Goal: which of 14 crystals with the half-Heusler structure that contain cobalt has a lattice parameter a of 5.884 Å, within 0.030 Å? Lattice parameter a calculated one candidate at a time, with SevenNet-l3i5 in SevenNet.

Mean atomic mass is already known for every candidate. Listed below.

| candidate | mean atomic mass (u) |
|---|---|
| HfCoSb | 119.7 |
| HfCoSi | 88.5 |
| MnCoSb | 78.5 |
| HfCoBi | 148.8 |
| AlCoNi | 48.2 |
| VCoSi | 46.0 |
| TiCoBi | 105.3 |
| MnCoS | 48.6 |
| CoMoSi | 61.0 |
| AlCoAg | 64.6 |
| HfCoAs | 104.1 |
| CoWSi | 90.3 |
| TaCoSi | 89.3 |
| TiCoSi | 45.0 |

For crystals with the half-Heusler structure that contain cobalt, a higher mean atomic mass mostly goes with a larger lattice parameter a. That is from earlier results. We use it to pick the next candidate. First candidate: MnCoS. Lattice parameter a: 5.437 Å. This is below the target, so a crystal with a higher mean atomic mass is next: CoWSi, with 90.3 u. It gives 5.557 Å. Too low a result points to a higher mean atomic mass, and HfCoSb, at 119.7 u, is calculated next, yielding 6.277 Å. From the last two results, a straight line points to a mean atomic mass of about 103.7 u. Ran HfCoAs (104.1 u): 5.964 Å. End of search. Going by the results and the rule used, the mean atomic mass we want is between 90.3 u and 104.1 u. No candidate left to try is in that window. Nearest so far: HfCoAs (5.964 Å).